For ZrGePb2N4 (Cm), the mean nearest-neighbour distance depends on the biaxial strain in the (100) plane. The search seeks a mean nearest-neighbour distance of 2.0044 Å, within 0.0005 Å. The calculations use VASP with PBEsol. Runs can be made at -3, -2, -1 and 0 % only.

A first calculation at -2 % yields 2.0012 Å. The result so far was too low. Since stretching a crystal usually moves its atoms apart, the next run used -1 %. It gave 2.0031 Å.

By a linear estimate, the target lies at about -0.3 %. The run is made at 0 %, the nearest possible setting. It yields 2.0054 Å. The search ended without a suitable setting. The settings -1 % and 0 % are neighbours, and the target lies between their results. Neither result is within the tolerance. The closest is 0 %, with 2.0054 Å. Linear interpolation places the target of 2.0044 Å at about -0.4 %.